Picking a crystal from crystals of four elements by its Young's modulus

In this example we had 13 crystals of four elements and wanted to find one with a Young's modulus of 43.3 GPa, within 10.0 GPa. We calculated the Young's modulus with PET-MAD-S 1.6 in UPET 0.3.1, one candidate at a time.

The mean nearest-neighbour distance of each candidate was already known from earlier calculations. We listed these values in the table below.

| candidate | structure | mean nearest-neighbour distance (Å) |
|---|---|---|
| Ti2Al12WMo | I4/mmm | 2.6684 |
| NbMo3C2N2 | P3m1 | 2.1685 |
| In6SbAs3P2 | Cm | 2.6082 |
| Al2GaAsP2 | I-4m2 | 2.3870 |
| Al2BAsP2 | P3m1 | 2.1901 |
| Cs2AgAsBr6 | P4/mmm | 2.8866 |
| In2BSb2As | Imm2 | 2.4025 |
| B4SbAs2P | R3m | 2.0522 |
| WMoSiB | P3m1 | 2.3275 |
| Cs2AgAsCl6 | Fm-3m | 2.7686 |
| Zr4HgGeC2 | P-6m2 | 2.4806 |
| Mg10TeSe8S | Cm | 2.5622 |
| VInPb2O6 | P4/mmm | 2.1009 |

Our choice was guided by earlier results for crystals of four elements. In those, a larger mean nearest-neighbour distance had mostly come with a lower Young's modulus.

As the first candidate we took B4SbAs2P. The result was 264.3 GPa. Since the value was too high, the next candidate needed a larger mean nearest-neighbour distance. We took Mg10TeSe8S (2.5622 Å), which gave 46.5 GPa. This crystal met the target of 43.3 GPa within the tolerance, so we stopped.